The goal is a volume per atom of 9.418 Å³ for CuPN2 (I-42d), give or take 0.006 Å³. The question is what strain along [001] under uniaxial stress gets there. We use PET-OMat-S+D3(BJ) calculations in UPET 0.3.1 to find out. Runs were possible at a fixed set of settings only. These were -3.6, -2.4, -1.2 and 0 %.

At 0 %, the calculation gives 9.491 Å³.

The search tries -2.4 % next and gets 9.429 Å³. The reason for this choice is simple. The value was too high, and stretching a crystal usually gives it more volume.

The change helped but fell short. A run further along, at -3.6 %, gives 9.398 Å³.

The search ends without a match. The target of 9.418 Å³ lies between the results for -3.6 % and -2.4 %, two neighbouring settings. Neither result is within the tolerance. The closest is -2.4 %, with 9.429 Å³. A straight line between the two results reaches the target at about -2.8 %.

Here are all the runs from this search, in the order they were carried out.

```
strain (%)  volume per atom (Å³)
0                          9.491
-2.4                       9.429
-3.6                       9.398
```